Calculations with PET-OMat-S in UPET 0.3.1 are used to find, among 13 crystals of space group Pmm2 that contain tungsten, one whose minimum optical phonon frequency equals 113.87 cm⁻¹ within 5.00 cm⁻¹. One candidate is calculated at a time.

The table below lists, for each candidate, the bulk modulus obtained in earlier calculations.

```
candidate,bulk modulus (GPa)
VWC2,337.09
TaWMo2P4,210.76
Ni2Pt2WMo3,249.10
W3Mo5N8,367.13
NbW3C2N2,350.37
HfNbW2Si4,170.75
PtIrWMo,286.77
TiNbW2Si4,167.60
NiPtW2,265.51
TiNi3Ru3W,238.86
NbWSiC,221.75
VWN2,354.88
Hf3W5N8,335.33
```

In earlier results for crystals of space group Pmm2 that contain tungsten, the minimum optical phonon frequency was mostly higher when the bulk modulus was higher. This tendency is used to select among the candidates.

For VWN2, the first crystal calculated, the minimum optical phonon frequency is 203.60 cm⁻¹. To bring the result down, a crystal with a lower bulk modulus is chosen, namely TiNi3Ru3W at 238.86 GPa, and it yields 114.51 cm⁻¹. The result is close enough to 113.87 cm⁻¹, so this is the crystal that was looked for. The search took two runs.